Density of BaAlSiH (P3m1) as a function of biaxial strain in the (0001) plane

Calculations with revPBE in GPAW 26.7.0 were used to find the biaxial strain in the (0001) plane that brings the density of BaAlSiH (P3m1) to 3.73 g/cm³ within 0.01 g/cm³. Within this data set, the setting takes the values -1, -0.5, 0, +0.5 and +1 % only.

The search starts at +1 %, with a result of 3.64 g/cm³. It is known that stretching a crystal usually lowers its density. As the value so far is too low, the next run used 0 % and yielded 3.69 g/cm³.

From a straight line through the previous two runs, the target is expected at about −0.80 %. The next run was therefore made at −1 % and gives 3.74 g/cm³. This value lies within the tolerance of the target, and the search stops here.

The following table lists all runs in chronological order.

| strain (%) | density (g/cm³) |
|---|---|
| 1 | 3.64 |
| 0 | 3.69 |
| −1 | 3.74 |